Among 13 crystals of space group Pmm2, one is sought whose mean nearest-neighbour distance equals 2.622 Å within 0.030 Å. The candidates are calculated one after the other with MACE-MPA-0 in MACE. Already known for all candidates is the mean atomic mass, listed in the table below.

```
candidate	mean atomic mass (u)
HfAg5Sn2	119
LaScO3	46
NiIrW2	155
Al4BiSbP2	63
SrCaTi2O6	32
RuWCN	78
Cd4SeS3	78
Ge2SnPb3C2	114
CdHgSeS	106
Al4Co2RhRu	54
CuAg2Pd3Sn2	104
LiNbSO	37
ZrVCu6	65
```

The choice is guided by earlier results for crystals of space group Pmm2: where the mean atomic mass is higher, the mean nearest-neighbour distance is mostly larger as well.

The first crystal calculated is Cd4SeS3, with a result of 2.591 Å.

Since the value is too low, a candidate with a higher mean atomic mass is chosen, namely CdHgSeS (106 u). The calculation gives 2.625 Å.

With 2.625 Å, CdHgSeS meets the target of 2.622 Å. In total, two runs were needed.